## Control of the mean nearest-neighbour distance of Mg3ZnO4 (P4/mmm) by pressure

PBEsol calculations with VASP 6.6.1 locate the pressure giving Mg3ZnO4 (P4/mmm) a mean nearest-neighbour distance of 2.10 Å (tolerance 0.01 Å). Calculations are available only at 0, 5, 10 and 20 GPa.

We begin at 5 GPa and obtain 2.08 Å.

Because pressure usually brings the atoms closer together, a value that is too low points to 0 GPa. It gives 2.10 Å.

With this result within tolerance, the search for 2.10 Å ends.